Locating the thickness of a film with (11-20) faces that yields a desired mean nearest-neighbour distance for AgAu (WC type)

We determine the thickness of a film with (11-20) faces at which AgAu (WC type) attains a mean nearest-neighbour distance of 2.7384 Å to within 0.0020 Å, using PBEsol in Quantum ESPRESSO 7.5. No setting other than 5.7, 7.2, 8.6 and 10.1 Å can be sampled.

Starting from 10.1 Å, the calculation gives 2.7825 Å. The opening run at the edge of the range produced a value that is too high. With one side excluded, the search continues at 8.6 Å, which yields 2.7718 Å. The step was too small, though correctly directed. The next run, at 5.7 Å, gives 2.7374 Å. The search is complete after three runs, since this value matches the target within the tolerance.